Which biaxial strain in the (0001) plane gives AlGaAsN (R3m) a mean nearest-neighbour distance of 2.053 Å, to within 0.001 Å? We find out by calculating with r2SCAN in VASP. The runs are limited to -0.75, 0, +0.75 and +1.5 %, and nothing in between.

The first run, at 0 %, gives 2.058 Å. Right now we are too high. Here the physics helps: stretching a crystal usually moves its atoms apart. That points us to -0.75 %, which gives 2.053 Å. We now hit 2.053 Å within the tolerance, which finishes the search after two runs.